PdPt (P4/mmm): reaching a set mean nearest-neighbour distance by adjusting thickness of a film with (110) faces

My target is a mean nearest-neighbour distance of 2.7495 Å for PdPt (P4/mmm), with a tolerance of 0.0006 Å. I vary the thickness of a film with (110) faces and calculate each setting with MACE-MPA-0 in MACE 0.3.16. Runs are possible only at 5.8, 9.7, 13.6 and 17.5 Å, so the answer has to come from these settings.

I started at 9.7 Å, which gives 2.7518 Å. The value is too high so far. With only one point the direction is unknown, so next I calculated at 5.8 Å and got 2.7496 Å. Since this is within the tolerance, no further runs were needed.